A band gap of 0.973 eV, within 0.060 eV, was sought among 12 crystals that contain selenium by calculating one candidate at a time with PBE in GPAW 26.7.0. The crystal structures had previously been relaxed with PBEsol.

For all candidates, the mean atomic mass is known in advance, as listed below.

```
candidate         structure  mean atomic mass (u)
MgZnHg2Se4               C2                   101
Mg2SeS                P-4m2                    40
MgZnSn2Se4               Pm                    80
Pt3TeSe3S2               R3                   113
Zn4BeCdHg2Te4Se4       Fmm2                   101
MgCdSe2                Aem2                    74
Pb5Se3S2               Fmmm                   134
LiBiSe2                 R3m                    93
GaAuSe2                P3m1                   106
InAgSe2               I-42d                    95
Sn6Te3Se2S             C2/m                   107
K2VAgSe4               Fddd                    69
```

The selection was guided by earlier results for crystals that contain selenium, in which a higher mean atomic mass is mostly accompanied by a smaller band gap. The search was begun with MgZnSn2Se4, for which 0.541 eV was obtained. As the value fell short of the target, K2VAgSe4, whose mean atomic mass is lower at 69 u, was calculated next and gave 0.992 eV. With this, the sought crystal was found after two runs in total.